### Selection among point defects in crystals that contain platinum by change in volume per atom

Which of 12 point defects in crystals that contain platinum has a change in volume per atom of 1.325 % within 0.100 %? Candidates are calculated one at a time with r2SCAN+D3(BJ) in VASP.

Known distances to the site's neighbours of the candidates, from earlier calculations, are as follows.

| candidate | crystal structure | defect | mean distance to neighbours (Å) |
|---|---|---|---|
| Pt3Se4S2 | P3m1 | Cl-doped, cell of 36 atoms | 2.593 |
| PtSn2S6 | C2/m | P-doped, cell of 27 atoms | 2.490 |
| Pt4Te3Se5 | P3m1 | 6.67% Bi | 2.737 |
| PtTe2 | CdI2 type | I-doped, cell of 27 atoms | 2.851 |
| Pt4Te3Se3S2 | P3m1 | 25% Cl | 2.683 |
| HfPtSe2S2 | Pm | Br-doped, cell of 24 atoms | 2.846 |
| Pt3TeSe5 | P3m1 | 5% Cl | 2.587 |
| PtPBr | P3m1 | Ge-doped, cell of 27 atoms | 2.524 |
| PtSeS | P3m1 | 16.7% Sb | 2.618 |
| PtS2 | CdI2 type | 16.7% V | 2.401 |
| PtSnSe2S2 | Pm | P-doped, cell of 24 atoms | 2.499 |
| PdPtTeS | R3m | P-doped, cell of 28 atoms | 2.320 |

Within point defects in crystals that contain platinum, earlier results link a larger distance to the site's neighbours to a larger change in volume per atom in most cases. The selection relies on this.

The search starts with PtSeS with 16.7% Sb, which gives -0.593 %.

Since the value falls short of the target, Br-doped HfPtSe2S2 is chosen next for its larger distance to the site's neighbours of 2.846 Å. Result: 0.757 %.

The last value is too low. Moving to a larger distance to the site's neighbours, the next candidate is I-doped PtTe2, with 2.851 Å. It gives 1.381 %.

This crystal meets the target of 1.325 % within tolerance. The search ends after three runs.